Selection among crystals of space group R3m that contain sulfur by mean nearest-neighbour distance

We search 9 crystals of space group R3m that contain sulfur for a mean nearest-neighbour distance of 2.583 Å, allowing a tolerance of 0.010 Å. Each candidate is treated individually with CP2K at the PBE+D4 level. The candidates and their known mean atomic mass are listed as follows.

| candidate | mean atomic mass (u) |
|---|---|
| BiSbS3 | 85.38 |
| ZnS | 48.72 |
| MgZn3CdS5 | 49.32 |
| CdZnS2 | 60.48 |
| InS | 73.44 |
| In4TeSeS2 | 91.25 |
| Ga4TeSeS2 | 68.70 |
| BiS3 | 76.29 |
| Al4TeSeS2 | 47.33 |

As earlier results for crystals of space group R3m that contain sulfur show, candidates whose mean atomic mass is higher usually have a mean nearest-neighbour distance that is larger as well. The search is steered by this trend. The search starts with MgZn3CdS5, which gives 2.361 Å. The result being too low, the search proceeds to InS, whose mean atomic mass of 73.44 u is higher. It returns 2.541 Å. From a straight line through the last two results, a mean atomic mass of about 79.07 u is expected to meet the target. The remaining candidate nearest to this is BiS3, at 76.29 u, giving 2.582 Å. The target is reached by BiS3, which gives 2.582 Å, after three runs in total.